For ZnCdSe2 (Cm), the thickness of a film with (010) faces is varied until the electron affinity is 3.96 eV within 0.03 eV. Each run is a PBE calculation in VASP. Before these runs, all structures were relaxed using PBEsol. We can run at 4.1, 6.2, 8.3 and 10.3 Å, nothing in between.

A first calculation at 4.1 Å yields 3.49 eV. Since the first run was at the end of the range and already came out too low, the search can move in one direction only. 8.3 Å gives 3.95 eV. Done. At 8.3 Å the result is 3.95 eV, within range of 3.96 eV, after two runs.